**GaIn3Te4 (I422): the pressure at which a target volume per atom is reached**

This page records a search for the pressure that gives GaIn3Te4 (I422) a volume per atom of 31.3 Å³, within 0.1 Å³. All runs were made with PBE in GPAW. No settings other than 0, 0.5, 1 and 1.5 GPa are accessible for the runs.

A starting run at 0 GPa yields 32.0 Å³.

It is known that pressure lowers the volume per atom. With the current value too high, the search was therefore moved to 0.5 GPa, which gave 31.3 Å³. The target of 31.3 Å³ is reached within the tolerance. No further settings were tried.